Target: a change in volume per atom of 4.06 %, with a tolerance of 0.20 %, from a pool of 16 gold-doped crystals. We calculate candidates one by one with PBE in VASP.

Here is the distance to the site's neighbours of each candidate, as found in earlier calculations.

```json
[
  {"candidate": "Co3NiSi4", "crystal structure": "R3", "defect": "Au-doped, cell of 32 atoms", "mean distance to neighbours (Å)": 2.65},
  {"candidate": "Al3Rh", "crystal structure": "P4/mmm", "defect": "Au-doped, cell of 32 atoms", "mean distance to neighbours (Å)": 2.74},
  {"candidate": "PdSe", "crystal structure": "NiAs type", "defect": "Au-doped, cell of 36 atoms", "mean distance to neighbours (Å)": 2.77},
  {"candidate": "ZnF2", "crystal structure": "rutile", "defect": "Au-doped, cell of 24 atoms", "mean distance to neighbours (Å)": 2.28},
  {"candidate": "NaYZnN2", "crystal structure": "I4mm", "defect": "Au-doped, cell of 25 atoms", "mean distance to neighbours (Å)": 2.03},
  {"candidate": "Mg3Cd5Te8", "crystal structure": "Amm2", "defect": "Au-doped, cell of 32 atoms", "mean distance to neighbours (Å)": 2.76},
  {"candidate": "ZrCd2", "crystal structure": "cubic Laves", "defect": "Au-doped, cell of 24 atoms", "mean distance to neighbours (Å)": 2.82},
  {"candidate": "Zr2Pt2SiGe", "crystal structure": "R3m", "defect": "Au-doped, cell of 24 atoms", "mean distance to neighbours (Å)": 2.72},
  {"candidate": "Zn2CdS3", "crystal structure": "I-4m2", "defect": "Au-doped, cell of 30 atoms", "mean distance to neighbours (Å)": 2.49},
  {"candidate": "Co2PdPtSi2", "crystal structure": "P-4m2", "defect": "Au-doped, cell of 24 atoms", "mean distance to neighbours (Å)": 2.67},
  {"candidate": "Pb2TeSe", "crystal structure": "Pm", "defect": "Au-doped, cell of 24 atoms", "mean distance to neighbours (Å)": 2.99},
  {"candidate": "InAg", "crystal structure": "WC type", "defect": "Au-doped, cell of 36 atoms", "mean distance to neighbours (Å)": 3.15},
  {"candidate": "Pt", "crystal structure": "fcc", "defect": "Au-doped, cell of 27 atoms", "mean distance to neighbours (Å)": 2.82},
  {"candidate": "Mg2Pb4SeS5", "crystal structure": "P3m1", "defect": "Au-doped, cell of 36 atoms", "mean distance to neighbours (Å)": 2.93},
  {"candidate": "MgO", "crystal structure": "Pm-3n", "defect": "Au-doped, cell of 24 atoms", "mean distance to neighbours (Å)": 2.28},
  {"candidate": "Fe2Co2Ni3Pt", "crystal structure": "P4mm", "defect": "Au-doped, cell of 32 atoms", "mean distance to neighbours (Å)": 2.64}
]
```

In earlier results for gold-doped crystals, the change in volume per atom was mostly smaller where the distance to the site's neighbours was larger. This tells us which candidate to try next. The first candidate is Au-doped Pt, and its change in volume per atom comes out as 0.49 %. Since that is too low, we choose Au-doped ZnF2, with a smaller distance to the site's neighbours of 2.28 Å, and obtain 3.94 %. This is the crystal we were after, found after two runs.